Problem: determine the biaxial strain in the (110) plane that gives MoSi2 (I4/mmm) a volume per atom of 13.231 Å³ ± 0.030 Å³. Method: PBE, as run in VASP 6.6.1. Only the settings -1.5, -0.75, 0, +0.75 and +1.5 % can be computed.

Starting at 0 %, the calculation gives 13.585 Å³. Result so far: too high. Physical basis for the next step: stretching a crystal usually gives it more volume. Next setting: -1.5 %, giving 13.251 Å³. This agrees with the target of 13.231 Å³ to within the tolerance, which ends the search after two runs.